To find the biaxial strain in the (11-20) plane at which CaMg2BiP (P3m1) has a band gap of 0.800 eV (within 0.020 eV), I ran a series of LAK calculations with VASP. The choice is restricted to 0, +1.2, +2.4 and +3.6 %, since those are the only settings at which runs can be made.

At +2.4 %, the first result is 0.733 eV.

That is too low, and since a single run does not show which way to go, a second run was made at 0 %, giving 0.954 eV.

A straight line through the last two runs reaches the target at about +1.7 %. The nearest available setting is +1.2 %, which gives 0.843 eV.

The search ends without a match. Between +1.2 % and +2.4 %, two adjacent settings, the result passes through 0.800 eV, but neither falls within the tolerance. The nearer of the two is +1.2 %, giving 0.843 eV, and a linear estimate places the target near +1.7 %.